For ZrSeS (single layer), we look for the share of Se replaced by Te that brings the lattice parameter a to 3.7222 Å, allowing a deviation of 0.0020 Å, and we do so by running PBEsol calculations in VASP. The calculations, however, can be carried out only at 0, 25, 50 and 75 %, so any answer has to come from among these settings.

The search opens with a run at 0 %, which gives 3.6878 Å. The first run was made at one end of the range of settings, and its value came out too low. Only settings on one side of it are left to try, so we turn next to 50 %, which gives 3.7216 Å. That falls within the tolerance, so no further runs are needed, and the search is complete after two runs.